Searching crystals of space group R3m for a target density of states near the Fermi level

The task is to find, among 14 crystals of space group R3m, a crystal whose density of states near the Fermi level lies within 0.020 states/eV per atom of 0.350 states/eV per atom. Candidates are calculated one after the other with r2SCAN in VASP.

Earlier calculations provide the volume per atom for every candidate, as listed in the table.

| candidate | volume per atom (Å³) |
|---|---|
| ZrMoSiC | 14.547 |
| Si8GeC | 18.387 |
| NbGaCS | 13.809 |
| ZrSi3Ge3C | 18.773 |
| ZrNbSiC | 15.107 |
| Zr2HfNb2N5 | 11.399 |
| In2Au2SnSb | 24.831 |
| Cd3GeS4 | 20.557 |
| TaNbMo3 | 16.533 |
| NbMoCN | 10.834 |
| SbAs | 26.477 |
| Hf4TiC2N3 | 11.523 |
| Si2Sn2C | 21.581 |
| Ge3Sn | 25.895 |

Since earlier results for crystals of space group R3m show that those with a larger volume per atom mostly have a lower density of states near the Fermi level, the volume per atom of each candidate offered a guide to where its density of states near the Fermi level would lie.

Cd3GeS4 is calculated first. Its density of states near the Fermi level is 0.068 states/eV per atom. With the value too low, a candidate with a smaller volume per atom follows. Hf4TiC2N3, whose volume per atom is 11.523 Å³, gives 0.245 states/eV per atom. The result lies below the target. The next candidate therefore has a smaller volume per atom: NbMoCN, at 10.834 Å³, which gives 0.372 states/eV per atom. The result lies above the target. The next candidate therefore has a larger volume per atom: Zr2HfNb2N5, at 11.399 Å³, which gives 0.338 states/eV per atom. With this, the search has found the crystal it was looking for after four runs.